**Crystals of three elements with a chosen Fermi velocity**

Which of these 13 crystals of three elements has a Fermi velocity of 3.114 ×10⁵ m/s, within 0.300 ×10⁵ m/s? Each candidate is calculated in turn, with r2SCAN in GPAW. We start from known values. Earlier calculations give the following mean nearest-neighbour distance for the candidates:

```json
[
  {"candidate": "GaInAs2 (R-3m)", "mean nearest-neighbour distance (Å)": 2.72},
  {"candidate": "MnGaNi2 (Heusler)", "mean nearest-neighbour distance (Å)": 2.50},
  {"candidate": "Au2PdSn (P-6m2)", "mean nearest-neighbour distance (Å)": 2.77},
  {"candidate": "HfCrFe2 (P4/mmm)", "mean nearest-neighbour distance (Å)": 2.49},
  {"candidate": "VWC2 (Pmm2)", "mean nearest-neighbour distance (Å)": 2.15},
  {"candidate": "InCu2Sn (Cmmm)", "mean nearest-neighbour distance (Å)": 2.89},
  {"candidate": "MnPd2Sn (Heusler)", "mean nearest-neighbour distance (Å)": 2.77},
  {"candidate": "TaNbAs2 (R-3m)", "mean nearest-neighbour distance (Å)": 2.62},
  {"candidate": "LiPdSn2 (Heusler)", "mean nearest-neighbour distance (Å)": 2.92},
  {"candidate": "InIrP (half-Heusler)", "mean nearest-neighbour distance (Å)": 2.62},
  {"candidate": "YNiC2 (Amm2)", "mean nearest-neighbour distance (Å)": 1.82},
  {"candidate": "LiMg2Zn (Heusler)", "mean nearest-neighbour distance (Å)": 2.85},
  {"candidate": "TiTaRu2 (Heusler)", "mean nearest-neighbour distance (Å)": 2.70}
]
```

In crystals of three elements, the Fermi velocity is mostly higher where the mean nearest-neighbour distance is larger. Earlier results show this, and we use it to choose.

For MnPd2Sn, the first candidate, the calculation gives 8.326 ×10⁵ m/s. Too high. Next comes a crystal with a smaller mean nearest-neighbour distance, VWC2 (2.15 Å). Result: 2.985 ×10⁵ m/s. This crystal matches the target 3.114 ×10⁵ m/s. The search stops after two runs.